## Finding the biaxial strain in the (100) plane that gives LiNiP2O7 (C2) the wanted density

Let's find which biaxial strain in the (100) plane brings the density of LiNiP2O7 (C2) to 3.53 g/cm³, within 0.01 g/cm³. The calculations use r2SCAN in the unnamed plane-wave code. We can only run the calculation at a fixed set of settings, namely -1.6, -0.8, 0, +0.8 and +1.6 %.

Our first setting is 0 %, and it gives 3.60 g/cm³. The current value is too high. It is known that stretching a crystal usually lowers its density. Following that, the next setting is +1.6 %, with a result of 3.53 g/cm³. This result is within the tolerance, which ends the search.